The aim here is to find the thickness of a film with (11-20) faces for which Mg4Se3S (P-6m2) has a minimum direct gap of 2.28 eV, within 0.02 eV, using PBEsol calculations in the unnamed plane-wave code. Runs are limited to 4.5, 6.7, 8.9 and 11.1 Å, and no intermediate settings are available.

The initial calculation at 11.1 Å yields 2.22 eV. At the extreme setting used first, the value was too low. Settings on one side are therefore the only ones left, and 6.7 Å was tried next. It gave 2.34 eV. The runs at 6.7 Å and 11.1 Å fall on either side of the target, so we continue at 8.9 Å, between them, and find 2.29 eV. The deviation from the target is now within the tolerance. In all, three runs were made.

A summary of these runs, in the order in which they were performed, is given in the following table.

```
thickness (Å)  minimum direct gap (eV)
11.1                              2.22
6.7                               2.34
8.9                               2.29
```